Question: which of 14 films with (110) faces has an electron affinity of 2.89 eV, within 0.10 eV? The electron affinity is calculated with PBE in GPAW, one candidate at a time. Relaxation of the structures was done earlier with PBEsol, not with the method used here. The table lists the band gap of each candidate, as known from earlier calculations.

```
candidate       crystal structure                    film  band gap (eV)
CsI(110)                CsCl type                   9.6 Å          3.402
AgCl(110)               rock salt                   9.6 Å          0.876
ScAlGaN3(110)                I4mm                   6.5 Å          1.487
Pb5TeSe4(110)                C2/m                   8.2 Å          1.008
Si4SbN3O2(110)                  –  9 Å, Sb at the surface          0.680
PbTe(110)               rock salt                  13.7 Å          0.807
ZrTiO4(110)                Pmc2_1                  10.7 Å          3.062
TiO2(110)                I4_1/amd                   6.7 Å          2.249
NaBr(110)               rock salt                   8.4 Å          3.723
LiF(110)                rock salt                   9.9 Å          6.099
In2Se3(110)                  Imm2                  11.6 Å          1.253
NaCl(110)               rock salt                  21.8 Å          4.424
Pb3TeSe2(110)              I4/mmm                   9.3 Å          0.547
LiAgTe(110)          half-Heusler                   4.6 Å          1.442
```

Since a larger band gap has mostly meant a smaller electron affinity for films with (110) faces in earlier results, the next candidate is picked by its band gap.

1. The search starts with Pb5TeSe4(110), which gives 3.44 eV.
2. To come down, the next choice is ScAlGaN3(110), whose band gap of 1.487 eV is larger. It gives 2.62 eV.
3. The linear estimate from the last two results is a band gap of about 1.329 eV. The closest remaining candidate is In2Se3(110), at 1.253 eV: 4.39 eV.
4. The result is too high. Next comes LiAgTe(110), whose band gap is larger (1.442 eV). It gives 2.88 eV.

The result meets the target of 2.89 eV, which ends the search with this crystal.